Tuning the maximum zone-centre phonon frequency without LO shift of GaAlN2 (P-4m2) through the shear strain between [110] and [001]

The aim of this part of the work was to locate the shear strain between [110] and [001] for which the maximum zone-centre phonon frequency without LO shift of GaAlN2 (P-4m2) equals 686.56 cm⁻¹ within a tolerance of 0.50 cm⁻¹. The calculations were carried out with PBEsol in VASP. Since runs are possible only at 0, +1.5, +3 and +4.5 %, the answer is restricted to these values.

We began at +1.5 %, where the calculation yields 688.45 cm⁻¹.

Being too high, this result called for a second run to establish the direction of change. At 0 %, we obtain 686.74 cm⁻¹. This value lies within the tolerance, so the search was complete after two runs.